The aim is to find, among 10 crystals of space group Pm, one with a formation energy of −1.36 eV/atom, within 0.05 eV/atom. Candidates are calculated one at a time with PBEsol in Quantum ESPRESSO.

Values of the volume per atom from earlier calculations are collected below for all candidates.

| candidate | volume per atom (Å³) |
|---|---|
| CoNi2PtSi2Ge2 | 13.112 |
| KLaHfTiO6 | 12.837 |
| FeOsSb3As | 19.221 |
| Zr2Hf2Nb2C3N3 | 11.578 |
| Ni3Pt3SiGe2 | 13.261 |
| AlCd2Ni | 17.140 |
| Mo4SiGe7 | 15.238 |
| CoNi3Si3Ge | 12.027 |
| Al3GaAs2P2 | 21.566 |
| Zr4Nb2C3N3 | 11.698 |

For crystals of space group Pm, earlier results indicate that the formation energy is mostly higher where the volume per atom is larger, which informs the choice of candidate. First, CoNi2PtSi2Ge2 is calculated, giving −0.48 eV/atom. Too high. Next comes Zr2Hf2Nb2C3N3, whose volume per atom is smaller at 11.578 Å³, and it gives −1.37 eV/atom. The search is complete, since this crystal's result is within the tolerance.